Target density in crystals that contain oxygen: candidate search

Among 8 crystals that contain oxygen, one with a density of 4.21 g/cm³ ± 0.10 g/cm³ is sought. Each candidate is calculated in turn, using PET-OMat-S in UPET. The table lists the mean atomic mass of each candidate, known beforehand.

| candidate | structure | mean atomic mass (u) |
|---|---|---|
| MnSnO3 | R3c | 44.33 |
| Zn2CdO3 | P3m1 | 48.53 |
| NaLiTa2O6 | R32 | 48.78 |
| Li2MnFeO4 | P2 | 23.58 |
| Hf2NbAlO8 | I-4 | 50.41 |
| MgCd3O4 | Amm2 | 53.19 |
| HfTi3O8 | Immm | 37.51 |
| Mn3O2F4 | Pmn2_1 | 30.31 |

Earlier results for crystals that contain oxygen show that those with a higher mean atomic mass mostly have a higher density. This guides the choice of candidates.

First candidate: Zn2CdO3. Its density is 5.83 g/cm³.

Too high. Next is HfTi3O8, with the lower mean atomic mass of 37.51 u, giving 5.56 g/cm³.

Above target. Li2MnFeO4, whose mean atomic mass is lower at 23.58 u, gives 4.14 g/cm³.

This crystal matches the target of 4.21 g/cm³. The search ends after three runs.